### Finding the pressure that gives Sn6SeS5 (Amm2) a chosen lattice parameter a

The aim is to find the pressure at which the lattice parameter a of Sn6SeS5 (Amm2) reaches 12.1426 Å, within 0.0060 Å. Calculations with PBEsol in VASP answer this. Each calculation must use one of the settings 0, 0.5, 1 and 2 GPa. Settings outside this list are not available.

Starting at 0 GPa, the calculation returns 12.2109 Å. The last result was too high. The correction follows from the fact that pressure usually shortens the lattice parameters. The next run was made at 1 GPa. This gave 12.1441 Å. The target was 12.1426 Å, and this result lies within the tolerance. The search therefore ends.